### Screening crystals that contain aluminium for a given maximum zone-centre phonon frequency without LO shift

We searched 12 crystals that contain aluminium for one with a maximum zone-centre phonon frequency without LO shift of 276.9 cm⁻¹, to within 30.0 cm⁻¹. Candidates were calculated one after the other with MACE-MPA-0 in MACE.

We list below the mean atomic mass of all candidates, which is known beforehand.

| candidate | structure | mean atomic mass (u) |
|---|---|---|
| Ta4Al11Ru | C222 | 70 |
| AlCuMo | Imma | 62 |
| LaScAl2O6 | P4/mmm | 33 |
| AlHO2 | Pmn2_1 | 15 |
| AlIn5As5N | Pm | 82 |
| AlGa2In3As6 | Cm | 80 |
| AlGa3Sb3As | P3m1 | 85 |
| Al2GaIn3N6 | Cm | 46 |
| YAl4InN6 | Cm | 33 |
| NbAl5Rh4 | P4/mmm | 64 |
| AlGa2Sb3 | I-4m2 | 89 |
| Sr4TaNbAl2O12 | I4/mmm | 44 |

In earlier results for crystals that contain aluminium, the mean atomic mass and the maximum zone-centre phonon frequency without LO shift mostly move in opposite directions, so that a higher mean atomic mass goes with a lower maximum zone-centre phonon frequency without LO shift. We use this to pick candidates.

1. The first candidate is Al2GaIn3N6, whose maximum zone-centre phonon frequency without LO shift comes out as 698.0 cm⁻¹.
2. The value lies above the target. A crystal with a higher mean atomic mass is therefore next: NbAl5Rh4, whose mean atomic mass is 64 u. It gives 362.0 cm⁻¹.
3. A straight line through the last two results puts the target at a mean atomic mass of about 69 u. Of the candidates left, Ta4Al11Ru comes nearest (70 u), and it gives 368.8 cm⁻¹.
4. With Ta4Al11Ru, the result went the wrong way, which means the mean atomic mass is not all that counts. We nevertheless continue the search. Since the result is too high, we moved to a higher mean atomic mass and calculated AlGa2In3As6 (80 u), obtaining 323.4 cm⁻¹.
5. This is too high, so the next candidate should have a higher mean atomic mass. We chose AlIn5As5N, with a mean atomic mass of 82 u, which gives 477.3 cm⁻¹.
6. For AlIn5As5N, the value moved away from the target instead of toward it. Clearly the mean atomic mass is not the only factor, but the search goes on. Since the result is too high, we moved to a higher mean atomic mass and calculated AlGa2Sb3 (89 u), obtaining 289.1 cm⁻¹.

This crystal satisfies the target of 276.9 cm⁻¹, which ends the search.